Locating a prescribed change in volume per atom within cadmium-doped crystals

This search runs through 13 cadmium-doped crystals one at a time, calculating the change in volume per atom with PBE in the unnamed code, until one gives 1.949 % within 0.100 %. Previous calculations provide the following distance to the site's neighbours for the candidates.

| candidate | crystal structure | defect | mean distance to neighbours (Å) |
|---|---|---|---|
| MgZnSiGeO6 | R3 | Cd-doped, cell of 40 atoms | 2.2647 |
| ScGaInSb3 | I4mm | Cd-doped, cell of 30 atoms | 3.0137 |
| ScBAs2 | Cm | Cd-doped, cell of 36 atoms | 3.0840 |
| ScInSi2O7 | C2 | Cd-doped, cell of 44 atoms | 2.3536 |
| AlGa5N6 | P3m1 | Cd-doped, cell of 48 atoms | 2.1661 |
| InCuSe2 | I-42d | Cd-doped, cell of 32 atoms | 2.6696 |
| LuScSi2O7 | C2 | Cd-doped, cell of 44 atoms | 2.3274 |
| Cu8Ag3AuSn4 | Cm | Cd-doped, cell of 32 atoms | 2.9281 |
| NaMnO2 | P2/c | Cd-doped, cell of 32 atoms | 2.3695 |
| Ga2SbAs | R3m | Cd-doped, cell of 28 atoms | 2.7138 |
| Ga4In2Sb5P | Pm | Cd-doped, cell of 24 atoms | 2.7719 |
| InAs | Imm2 | Cd-doped, +2.25% biaxial strain in the (110) plane, cell of 32 atoms | 2.6884 |
| LiSiNO | Pca2_1 | Cd-doped, cell of 32 atoms | 2.3215 |

Earlier results for cadmium-doped crystals show that those with a larger distance to the site's neighbours mostly have a smaller change in volume per atom. This guides the choice of candidates. First, Cd-doped LiSiNO is calculated. Result: 5.088 %. This is too high, so the next candidate has a larger distance to the site's neighbours: Cd-doped Cu8Ag3AuSn4, with 2.9281 Å. It gives 0.984 %. Fitting a straight line to the last two points places the target near a distance to the site's neighbours of 2.7855 Å. Cd-doped Ga4In2Sb5P, with 2.7719 Å, is nearest among those left and yields -0.674 %. Contrary to the rule of thumb, Cd-doped Ga4In2Sb5P lies further from the target. Factors other than the distance to the site's neighbours play a part. The search goes on. Since the value is below the target, the search moves to a smaller distance to the site's neighbours. Cd-doped LuScSi2O7, at 2.3274 Å, yields 1.925 %. The search ends with this crystal.